The question is which biaxial strain in the (001) plane brings the mean nearest-neighbour distance of MnFe2Ni5 (C222) to 2.4712 Å, within 0.0020 Å. It is answered with MACE-MPA-0 in MACE. The data set covers 0, +1, +2 and +3 % and no other settings.

Run 1 is at +3 %. The result is 2.4611 Å.
The first result, from an end setting, was too low. Settings on one side are all that is left. We try +1 % next. The result is 2.4854 Å.
The last two runs give a linear estimate of about +2.2 %. The next run is at +2 %, the nearest available setting. It gives 2.4725 Å.
This is close enough to 2.4712 Å. The search is complete.